For Sc2PCl3 (P4/mmm), the strain along [110] under uniaxial stress was sought at which the mean nearest-neighbour distance equals 2.541 Å, within 0.001 Å. The answer was obtained from PET-MAD-S 1.6 calculations in UPET 0.3.1. Calculations are restricted to the settings -1.5, 0, +1.5 and +3 %, and no others can be run.

The search was started at 0 %, where 2.537 Å was obtained. It is known that stretching a crystal usually moves its atoms apart. With the current value too low, the search was therefore moved to +1.5 %, where 2.541 Å was found. With this result the target of 2.541 Å is reached within the tolerance, and the search was ended after two runs.